## Screening of crystals that contain silver for a wanted effective electron mass

The search concerns 14 crystals that contain silver, of which one with an effective electron mass of 0.641 mₑ (within 0.050 mₑ) is wanted. Each effective electron mass is calculated separately with PBEsol in VASP 6.6.1. For each candidate, the band gap from earlier calculations is shown in the table.

| candidate | structure | band gap (eV) |
|---|---|---|
| AlAgW2O8 | C2/c | 1.745 |
| Al2TlAgF8 | I4/mmm | 2.953 |
| Mg2InAgS4 | I-42m | 1.631 |
| Y2CuAgO4 | P-3m1 | 2.211 |
| Cu3AgCl4 | P-43m | 0.420 |
| LaAgW2O8 | C2/m | 2.786 |
| Li3AgF4 | Im-3m | 1.746 |
| LiAgH2 | Pmn2_1 | 1.576 |
| Li2Ag2I2O | I4/mmm | 0.780 |
| Ag3Br2Cl | P-6m2 | 0.503 |
| NaAgBr2 | P4/mmm | 0.806 |
| ScAgS2 | R3m | 1.001 |
| CuAgSb2S4 | Pmn2_1 | 0.854 |
| Ag6SbPS6 | R3 | 0.850 |

Earlier results for crystals that contain silver show that a larger band gap mostly goes with a larger effective electron mass. This is used to guide the choice.

An effective electron mass of 0.188 mₑ is obtained for the first candidate, Cu3AgCl4. The value lies below the target. The next candidate, ScAgS2, has a larger band gap (1.001 eV) and yields 0.655 mₑ. This crystal is therefore the one sought, and the search is ended.